For ZnSe (P6_3mc), the biaxial strain in the (0001) plane giving a mean nearest-neighbour distance of 2.4483 Å, to within 0.0006 Å, was sought through a series of calculations with PBEsol in GPAW 26.7.0. The runs were restricted to the following settings: 0, +1.2, +2.4 and +3.6 %.

The run at 0 % came first and gave 2.4370 Å.

+2.4 % was tried next and gave 2.4464 Å. It had been chosen because the value was too low and because stretching a crystal usually moves its atoms apart.

The result had moved toward the target without reaching it, so +3.6 %, further in the same direction, was tried next and gave 2.4480 Å.

With this value inside the tolerance, the search was complete after three runs.